## Finding the strain along [001] under uniaxial stress that gives Al4GaP4N (Imm2) a chosen mean nearest-neighbour distance

For Al4GaP4N (Imm2), the question is which strain along [001] under uniaxial stress brings the mean nearest-neighbour distance to 2.2009 Å, within 0.0004 Å. Runs with PET-OMat-S in UPET settle it. Only a discrete set of settings can be examined here, namely -2, -1, 0, +1 and +2 %.

The search starts at 0 %, where the calculation gives 2.2029 Å.
The value so far is too high. Since stretching a crystal usually moves its atoms apart, the next setting lies on the side that corrects this, and it is −1 %. It gives 2.2009 Å.
That is within the tolerance, and the search stops here.